Calculations with GPAW at the r2SCAN level were used to find the pressure for which the band gap of MgCd2S3 (P6_3mc) lies within 0.010 eV of 2.285 eV. I could run the calculations only at the following settings: 0, 1.5, 3, 4.5 and 6 GPa.

My first calculation was made at 0 GPa and gave 2.123 eV. At the extreme setting used first, the result came out too low. This left settings on one side only, and the following run, at 3 GPa, gave 2.240 eV. A straight line through the last two runs reaches the target at about 4.2 GPa. The nearest available setting is 4.5 GPa, and it gave 2.289 eV. Since this value lies within the tolerance, no further runs were needed, and the search took three runs in total.